Search over 8 films with (11-20) faces for an electron affinity of 4.779 eV, within 0.070 eV. One LDA calculation per candidate, run in CP2K. Before the calculations, each structure was relaxed using r2SCAN.

Known band gaps of the candidates, from earlier calculations:

| candidate | crystal structure | film | band gap (eV) |
|---|---|---|---|
| ScTlS2(11-20) | P6_3/mmc | 7.5 Å | 1.716 |
| Zn2CdSe3(11-20) | P3m1 | 8.2 Å | 1.565 |
| Al3Ga2Sb5(11-20) | R3m | 8.7 Å | 0.724 |
| La2SO2(11-20) | P-3m1 | 6.0 Å | 2.068 |
| Al3Ga2As5(11-20) | R3m | 6.0 Å | 0.349 |
| GaAlP2(11-20) | P3m1 | 9.6 Å | 1.638 |
| RbSbF6(11-20) | R-3 | 3.9 Å | 5.428 |
| GaAgO2(11-20) | R-3m | 7.5 Å | 0.643 |

The choice of candidates follows a trend seen earlier for films with (11-20) faces. Those with a larger band gap mostly have a smaller electron affinity.

Starting with GaAlP2(11-20): 4.106 eV. The result is too low. Moving to a smaller band gap, GaAgO2(11-20) at 0.643 eV gives 4.987 eV. A straight line through the last two results puts the target at a band gap of about 0.878 eV. Nearest remaining: Al3Ga2Sb5(11-20) (0.724 eV), which gives 4.178 eV. The search ended without a match. Based on the results so far and the search rule, the wanted crystal should have a band gap between 0.643 eV and 0.724 eV, but none of the untried candidates falls in that range. The closest result was that of GaAgO2(11-20), at 4.987 eV.